At which strain along [001] under uniaxial stress does the volume per atom of SrSi6N8 (Imm2) reach 11.66 Å³, within 0.02 Å³? We answer this with PET-OMat-S calculations in UPET. Only the settings -4.5, -3, -1.5 and 0 % are available for runs.

The search begins at 0 %, which gives 12.01 Å³. Because stretching a crystal usually gives it more volume, a value that is too high points to -1.5 %. That run gives 11.90 Å³.

Draw a straight line through the last two results: it hits the target near -4.8 %. The nearest setting we can use is -4.5 %, and it gives 11.67 Å³. This meets the target within the tolerance, and the search ends.